Among 9 films that contain hafnium, we calculate the density of states near the Fermi level of one candidate at a time with PBEsol in the unnamed code, looking for one within 0.02 states/eV per atom of 0.34 states/eV per atom. From previous calculations, the candidates have these values of mean nearest-neighbour distance:

```
candidate,crystal structure,film,mean nearest-neighbour distance (Å)
HfTiSi2Ge2(110),F222,4.3 Å,2.566
Zr2HfN3(10-10),–,"8 Å, Hf at the surface",2.214
HfTaNbC3(100),Imm2,9.5 Å,2.159
HfB2(10-11),–,"15 Å, Hf at the surface",2.010
Hf2CO(10-10),R-3m,5.6 Å,2.099
Hf2V2CN3(010),C2/m,7.7 Å,2.005
ZrHfSi2(001),–,"12 Å, Zr at the surface",2.543
Hf3Si2(101),P4/mbm,4.8 Å,2.611
Hf2GaCd(110),–,"9 Å, Ga at the surface",2.940
```

Earlier results for films that contain hafnium offer a useful guide: those with a larger mean nearest-neighbour distance mostly have a higher density of states near the Fermi level as well.

Zr2HfN3(10-10) goes first, and its density of states near the Fermi level comes out at 0.38 states/eV per atom.

The value lies above the target. A crystal with a smaller mean nearest-neighbour distance should help, so HfTaNbC3(100) (2.159 Å) is next, giving 0.33 states/eV per atom.

This crystal fits the target of 0.34 states/eV per atom, and the search ends here.